# Finding the share of Al replaced by Ga for a target lattice parameter c in Al2O3 (R-3c)

Calculations with WC in SIESTA 5.4.2 are used to find a suitable share of Al replaced by Ga for Al2O3 (R-3c). The target is a lattice parameter c of 13.3817 Å. The tolerance is 0.0300 Å. Runs are possible only at the following settings: 0, 25, 50, 75 and 100 %.

The starting setting is 50 %. The calculated value there is 13.1859 Å. The result lies below the target. The direction of change is not yet known. The next run, at 0 %, gives 13.0064 Å. The last step went in the wrong direction. The next run is at 100 %, on the other side. It gives 13.4616 Å. A linear estimate from the last two runs puts the target near 82 %. The closest setting that can be used is 75 %. It gives 13.3353 Å. The target of 13.3817 Å lies between the results for 75 % and 100 %. These two settings are neighbours in the available range. Neither result is within the tolerance. The closest is 75 %, with 13.3353 Å. A straight line between the two results reaches the target at about 84 %.